# Which of the crystals of four elements has the wanted effective electron mass

This record follows a search through 9 crystals of four elements for an effective electron mass of 0.185 mₑ, within 0.040 mₑ. Each candidate is calculated in turn with PBEsol, using VASP.

Earlier calculations give the band gap for every candidate, as shown in the following table.

```
candidate,structure,band gap (eV)
Zn6Te2SeS3,Pmm2,1.08
Cd8TeSe4S3,P3m1,0.64
RbSn2N3O12,R-3,2.58
Na6WSiO8,P2,3.05
LiCrSeS,Cm,0.78
BaZrSn2O7,Imma,2.32
Cs2GePbO4,C2,2.47
Zn2GaAgS4,Pmn2_1,1.59
Cu4Bi3SbS8,Pm,0.43
```

For crystals of four elements, earlier results suggest that a larger band gap usually comes with a larger effective electron mass, and the search follows this.

We start with BaZrSn2O7. Its effective electron mass is 0.334 mₑ. The value is too high, which points to a smaller band gap. The next choice, Zn6Te2SeS3 at 1.08 eV, yields 0.118 mₑ. A straight line through the two latest results meets the target at a band gap of about 1.46 eV, so the next candidate is Zn2GaAgS4, at 1.59 eV. It yields 0.158 mₑ. This crystal meets the target of 0.185 mₑ, and the search stops after three runs.